Finding the biaxial strain in the (110) plane that gives ScN (rock salt) a chosen density

For ScN (rock salt), the density should reach 4.335 g/cm³, within 0.007 g/cm³. The task is to find the biaxial strain in the (110) plane at which this happens. Each run is an OFR2 calculation in VASP. The set of possible settings is -0.75, 0, +0.75 and +1.5 %, and no others can be run.

The first calculation is at +0.75 %. The result is 4.288 g/cm³.

So far the result is too low. Since stretching a crystal usually lowers its density, the next setting should be 0 %. The run with 0 % gives 4.338 g/cm³. This value is close enough to 4.335 g/cm³. No further runs are needed.